The search is for a crystal among 11 crystals that contain sulfur whose minimum direct gap is 9.42 eV, within 0.10 eV. Candidates are calculated one at a time with B3LYP in VASP. The geometries come from an earlier relaxation with PBEsol. The mean atomic mass of each candidate is already known and is listed below.

| candidate | structure | mean atomic mass (u) |
|---|---|---|
| Y2SO2 | P-3m1 | 48.4 |
| Cd6SeS5 | P3m1 | 76.1 |
| TaVS5 | P2_1/m | 56.0 |
| GaCd2AgS4 | Pmn2_1 | 66.3 |
| Zn3Cd2Se2S3 | R3m | 67.5 |
| RbBiS2 | R-3m | 89.6 |
| LiAuS2 | Pnnm | 67.0 |
| BeSO4 | I-4 | 17.5 |
| Mg5Se2S3 | R3m | 37.6 |
| WS3 | P4/ncc | 70.0 |
| Zn2BeS3 | P3m1 | 39.3 |

Among crystals that contain sulfur, a higher mean atomic mass has mostly gone together with a smaller minimum direct gap in earlier results, and the choice of candidates follows this trend.

GaCd2AgS4 is taken first, with a result of 2.54 eV.

The result is too low. The next candidate therefore has a lower mean atomic mass: Mg5Se2S3, at 37.6 u, which gives 4.26 eV.

The value falls short of the target, so the search moves to a lower mean atomic mass, taking BeSO4 (17.5 u). Its result is 9.43 eV.

With 9.43 eV, BeSO4 meets the target of 9.42 eV. The search took three runs.